The volume per atom of TiTaCo6 (P4/mmm) is to be brought to 11.037 Å³, within 0.006 Å³, by choosing the strain along [100] under uniaxial stress. LDA calculations in VASP are used. The possible settings are 0, +1.2, +2.4 and +3.6 %. Values between them were not calculated.

At +1.2 %, the first result is 10.993 Å³. The result so far was too low. Since stretching a crystal usually gives it more volume, the next run used +3.6 %. It gave 11.081 Å³. A straight line through the last two runs reaches the target at about +2.4 %. The nearest available setting is +2.4 %. It gives 11.035 Å³. The value is within the tolerance of the target, so the search stopped.